The target is a band gap of 1.18 eV for ZnAg2SiSe4 (I-4), with a tolerance of 0.03 eV. The setting to be varied is the thickness of a film with (100) faces. All runs use PBE in GPAW 26.7.0. The choice of setting is limited. A run can be made at 6, 9, 12 and 15 Å only.

The first run, at 15 Å, gives 1.06 eV. The value from the first run is too low. That run used the outermost setting, so nothing lies further in that direction. We therefore turn to 12 Å, and obtain 1.20 eV. This lies within the tolerance of the target, so the search ends.